I sought, among 11 crystals of space group P3m1, a crystal with a minimum direct gap of 2.4 eV within 0.1 eV. The minimum direct gap was computed with LDA in CP2K 2026.2, one candidate at a time. The table below gives the mean nearest-neighbour distance for each candidate, as obtained in earlier calculations.

| candidate | mean nearest-neighbour distance (Å) |
|---|---|
| Si3PbC4 | 1.8932 |
| MgCdSe2 | 2.5809 |
| MgZn2Se3 | 2.4416 |
| Al5GaP6 | 2.3479 |
| CuAsPCl | 2.4355 |
| MgZnSe2 | 2.4589 |
| Ga5InN6 | 1.9484 |
| ZnPbSe2 | 2.5291 |
| Y2GaN3 | 2.0847 |
| AlGaB2N4 | 1.6367 |
| GeBi3SbTe7 | 3.0325 |

To choose among the candidates, I rely on a trend seen in earlier results for crystals of space group P3m1: where the mean nearest-neighbour distance is larger, the minimum direct gap is mostly smaller. For AlGaB2N4, the first candidate, I obtain 4.0 eV. The result is above the target. Moving to a larger mean nearest-neighbour distance, I took Al5GaP6, at 2.3479 Å, which gives 2.1 eV. On a linear estimate, the target corresponds to a mean nearest-neighbour distance of about 2.2356 Å. Among the candidates not yet tried, Y2GaN3 is closest with 2.0847 Å. Its result is 1.5 eV. Contrary to expectation, Y2GaN3 moves the result away from the target. The mean nearest-neighbour distance is thus only a partial guide, but I keep to the search. As the value is too low, I went on to Si3PbC4, whose mean nearest-neighbour distance of 1.8932 Å is smaller. The calculation gives 2.4 eV. With this, I have found the crystal sought. The search took four runs.